At what uniaxial strain along z is the shortest interatomic distance of MgTe (wurtzite) equal to 2.787 Å, within 0.001 Å? We answer with PBEsol runs in the unnamed code. We may compute the crystal at -3, -2.4, -0.6 and 0 % and at no other setting.

Start at -0.6 %: the result is 2.782 Å.

So far the result is too low, and stretching a crystal usually moves its atoms apart. This points to 0 %, which gives 2.787 Å. This matches 2.787 Å within the tolerance, which ends the search.